Finding the pressure at which Zr3Fe4Sb2 (P-62m) reaches a target lattice parameter c

Target: a lattice parameter c of 3.9375 Å for Zr3Fe4Sb2 (P-62m), within 0.0020 Å. Setting to vary: pressure. Each value is calculated with PBEsol in VASP 6.6.1. The available settings are 0, 1.5, 3, 4.5 and 6 GPa. No other values can be run.

The search begins at 4.5 GPa, where the value is 3.9063 Å. The current result is too low. We know that pressure usually shortens the lattice parameters. So we move to 1.5 GPa. The result there is 3.9266 Å. A straight line through the last two runs reaches the target at about -0.1 GPa. The nearest available setting is 0 GPa. It gives 3.9369 Å. Close enough. The search stops after three runs.